We look for the strain along [110] under uniaxial stress at which In3CuAs2Se2 (P-4m2) has a mean nearest-neighbour distance of 2.5603 Å, within 0.0006 Å. The runs use PET-MAD-S 1.6 in UPET. Runs can be carried out at -3, -1.5, 0, +1.5 and +3 % and at no other setting.

At 0 %, the first run yields 2.5532 Å.
The value so far is too low. Since stretching a crystal usually moves its atoms apart, the next run uses +1.5 %. It gives 2.5564 Å.
A line through the last two points meets the target at about +3.3 %. The run at +3 %, the nearest setting, yields 2.5602 Å.
This meets the target 2.5603 Å within the tolerance. The search ends, having taken three runs.